For Ca2SiCO6 (R32), which biaxial strain in the (0001) plane gives a volume per atom of 13.39 Å³? Within 0.02 Å³ is close enough. Calculations with SevenNet-l3i5 in SevenNet will tell. Calculations can be run at -1.2, 0, +1.2 and +2.4 %, and at no other setting.

To begin, we take +2.4 %. This yields 13.83 Å³. The current value is too high. It is known that stretching a crystal usually gives it more volume. This points towards +1.2 %, which gives 13.68 Å³. A linear estimate from the last two points puts the target near −1.1 %. We run at −1.2 %, the closest setting on offer, and get 13.39 Å³. This is within the tolerance, so the search ends.